## Finding the biaxial strain in the (001) plane at which Rb2LuYMg8Sb8 (C2/m) has the desired minimum direct gap

At what biaxial strain in the (001) plane does the minimum direct gap of Rb2LuYMg8Sb8 (C2/m) reach 0.426 eV, within 0.004 eV? This is determined by calculations with PBEsol in GPAW 26.7.0. The runs are restricted to the settings -1, 0, +1 and +2 %. Intermediate values cannot be computed.

Starting at -1 %, the result is 0.439 eV. The first value, obtained at the extreme setting, exceeds the target. Only one side is left open, and the next run, with 0 %, gives 0.435 eV.

A linear estimate through the two latest runs gives about +2.2 %. The run at the nearest setting, +2 %, yields 0.347 eV. Since the results at 0 % and +2 % bracket the target, +1 % is taken next. The result is 0.413 eV. Result: no setting found. The target (0.426 eV) lies between the values from 0 % and +1 %, two neighbouring settings, and both miss the tolerance. The closest value is 0.435 eV, from 0 %. A linear estimate between them gives about +0.4 %.